Which of 13 crystals of space group P-6 that contain germanium has an elastic constant C12 of 214 GPa, within 5 GPa? We calculate the elastic constant C12 with PET-OMat-S in UPET, one candidate at a time. Earlier calculations give the formation energy of each candidate. Here they are.

```
candidate,formation energy (eV/atom)
Ni3Pd3Si2Ge,-0.57
Ta3Co3SiGe2,-0.43
Hf3Co3SiGe2,-0.68
CaZnGeSe3,-0.61
Ni3Pt3Si2Ge,-0.55
Ru6SiGe2,-0.04
Co6SiGe2,-0.19
Zr3Co3SiGe2,-0.70
Ir3Mo3SiGe2,-0.20
Ni6Si2Ge,-0.47
CaMgGeSe3,-0.89
Ti3Co3SiGe2,-0.66
CaCuGeSe3,-0.51
```

Earlier results give us a rule of thumb for crystals of space group P-6 that contain germanium. When the formation energy is higher, the elastic constant C12 is mostly higher too. This guides which candidate we try.

We begin with Hf3Co3SiGe2 and get 111 GPa.

Too low. The next candidate should have a higher formation energy. We choose Co6SiGe2, whose formation energy is −0.19 eV/atom, and get 158 GPa.

The result is too low. We move to a higher formation energy and take Ru6SiGe2 (−0.04 eV/atom). It gives 211 GPa.

The search is over after three runs: this crystal is the one we were looking for.